The pressure at which Al2Cu (antifluorite) has a maximum zone-centre phonon frequency without LO shift of 316.97 cm⁻¹ (tolerance 4.00 cm⁻¹) is determined from a series of PBE+D3 calculations with VASP. Calculations are available only at 0, 5, 10 and 20 GPa.

An initial calculation at 0 GPa gives 290.48 cm⁻¹.

The value from the first run, taken at the outermost setting, was too low. This left one side of the range open, and 10 GPa was tried next, with the result 336.54 cm⁻¹.

A straight line through the last two runs reaches the target at about 5.8 GPa. The nearest available setting is 5 GPa, which gives 315.21 cm⁻¹.

This satisfies the tolerance for the target value 316.97 cm⁻¹, and the search ends after three runs.